## A crystal with a chosen gap between filled and empty levels among point defects in crystals that contain aluminium

Which of 11 point defects in crystals that contain aluminium has a gap between filled and empty levels of 1.7 eV, within 0.2 eV? Each candidate is calculated in turn. The calculations use HSE06 in the unnamed code.

Earlier calculations supply the distance to the site's neighbours. The table gives it for every candidate.

| candidate | crystal structure | defect | mean distance to neighbours (Å) |
|---|---|---|---|
| Sr2TaAlO6 | Fm-3m | S-doped, cell of 40 atoms | 2.259 |
| Al2CuAgTe4 | I-4 | Bi-doped, cell of 32 atoms | 2.740 |
| LaAlO3 | R-3c | Lu-doped, cell of 40 atoms | 2.641 |
| TiAl2O5 | Cmcm | S-doped, cell of 48 atoms | 2.243 |
| Al4SeC2S | I-4 | Sb-doped, cell of 64 atoms | 2.584 |
| AlAg2BS4 | I-4 | Ga-doped, cell of 40 atoms | 2.263 |
| Al4C3 | R-3m | Fe-doped, cell of 49 atoms | 1.918 |
| Al4Bi2O9 | Pbam | Sb-doped, cell of 30 atoms | 2.100 |
| Al4Ga2Sb5As | P3m1 | Si-doped, cell of 48 atoms | 2.648 |
| ZnAl2O4 | spinel | Co-doped, cell of 28 atoms | 1.956 |
| Al6Ge5 | R-3c | Ga-doped, cell of 66 atoms | 2.587 |

Earlier results cover point defects in crystals that contain aluminium. In them, a smaller gap between filled and empty levels usually accompanies a larger distance to the site's neighbours. That trend guides which candidate comes next.

1. The search starts with Ga-doped Al6Ge5. The result is 0.0 eV.
2. The value falls short. A smaller distance to the site's neighbours should help. Ga-doped AlAg2BS4 has 2.263 Å and gives 3.1 eV.
3. The result is above the target. So a crystal with a larger distance to the site's neighbours comes next: Sb-doped Al4SeC2S, at 2.584 Å. It yields 0.6 eV.

No crystal was found. By the guiding rule, the distance to the site's neighbours should lie between 2.263 Å and 2.584 Å. None of the remaining candidates has a distance to the site's neighbours in that window. The nearest value was 0.6 eV, for Sb-doped Al4SeC2S. The target was 1.7 eV.